We determine the share of In replaced by Al at which the mean nearest-neighbour distance of In2O3 (Pbcn) reaches 2.15 Å to within 0.01 Å, using PBEsol calculations performed with VASP 6.6.1. The set of settings at which runs were possible comprises 0, 12.5, 62.5, 75 and 100 % and no others.

An initial calculation at 12.5 % yields 2.07 Å. The first value is below the target, and a single point cannot show the trend. A run at 75 % therefore follows, giving 1.90 Å. The last step went in the wrong direction, so the next run is made on the other side, at 0 %. It gives 2.15 Å. The value thus meets the target of 2.15 Å within the stated tolerance, and the search ends here after three runs.